**Search over biaxial strain in its plane for a set mean nearest-neighbour distance of CdIBr (single layer)**

The question is which biaxial strain in its plane brings the mean nearest-neighbour distance of CdIBr (single layer) to 2.861 Å, within 0.001 Å. Calculations with PBEsol in VASP 6.6.1 answer it. The available settings are -0.8, 0, +0.8 and +1.6 %. No others can be run.

Starting at 0 % yields 2.854 Å.

So far the result is too low. Since stretching a crystal usually moves its atoms apart, the next setting is +0.8 %. It gave 2.861 Å. The value falls inside the tolerance. The search took two runs in all.